## Which of the crystals that contain hafnium has the density I want?

The question now is which of 11 crystals that contain hafnium has a density of 9.92 g/cm³, to within 0.30 g/cm³. I calculate the density with LDA in GPAW, one candidate at a time.

The following table gives the mean atomic mass of the candidates, which is known beforehand.

```
candidate,structure,mean atomic mass (u)
HfWO4,P2_1/c,71.05
HfTaC2,R-3m,95.87
HfTi2VO8,P2,37.76
ZrHfS4,P-3m1,66.33
HfMoN2,P4/mmm,75.61
HfAlCu2,Heusler,83.14
HfAlAu,half-Heusler,134.15
HfZnN2,P3m1,67.97
Hf2Ni,I4/mcm,138.56
Hf3TiO8,Pmmm,59.28
HfTi3CN3,Pm-3m,47.02
```

Within crystals that contain hafnium, earlier results point to a trend: the mean atomic mass and the density mostly increase together. I choose the next candidate with this in mind.

Starting with ZrHfS4, I get 5.28 g/cm³. That is too low, so I turn to a crystal with a higher mean atomic mass: HfAlAu, at 134.15 u. It gives 11.36 g/cm³. That is too high, so I turn to a crystal with a lower mean atomic mass: HfTaC2, at 95.87 u. It gives 14.10 g/cm³. Contrary to what the rule of thumb suggests, HfTaC2 is further from the target than before. The mean atomic mass alone does not settle the matter, so I go on. Since the value lies above the target, I choose a crystal with a lower mean atomic mass. This is HfZnN2 (67.97 u), which gives 9.81 g/cm³. That is within the tolerance, so this is the crystal I was looking for.